At which pressure does the width of the top valence band of SiS2 (Ibam) come to 0.95 eV, within 0.05 eV? Calculations with r2SCAN in the unnamed plane-wave code answer this. Runs are possible at 0, 1.8, 4.2, 9, 18, 30 and 45 GPa only.

A first run at 45 GPa returns 2.31 eV. The first result, from a setting at the end of the range, lies above the target. The remaining settings all lie on one side, and the search picks 9 GPa from them. This run returns 1.20 eV. The last step moved the right way but not far enough, so the next run goes further, to 4.2 GPa. It gives 1.11 eV. By a linear estimate from the last two runs, the target lies at about -4.3 GPa. At the nearest setting, 0 GPa, the result is 0.83 eV. The last two runs, joined by a straight line, point to about 1.8 GPa. The search takes 1.8 GPa, the nearest available, and obtains 0.98 eV. This meets the target: 1.8 GPa gives 0.98 eV, after five runs.